# GaN (wurtzite): adjusting share of N replaced by P to obtain a required density

At which share of N replaced by P does the density of GaN (wurtzite) reach 4.5 g/cm³, within 0.1 g/cm³? This is determined here through PBEsol calculations in the unnamed plane-wave code. The runs were restricted to 0, 16.7, 66.7, 83.3 and 100 %, and no other settings can be evaluated.

The first run, at 100 %, gives 4.2 g/cm³.

An extreme setting was used for the first run, and the resulting value fell short of the target. The remaining settings all lie on one side of it. Of these, 66.7 % came next and gave 4.7 g/cm³.

A straight line through the last two runs reaches the target at about 80 %. The nearest available setting, 83.3 %, gives 4.4 g/cm³.

This meets the target within the tolerance. The search concludes after three runs.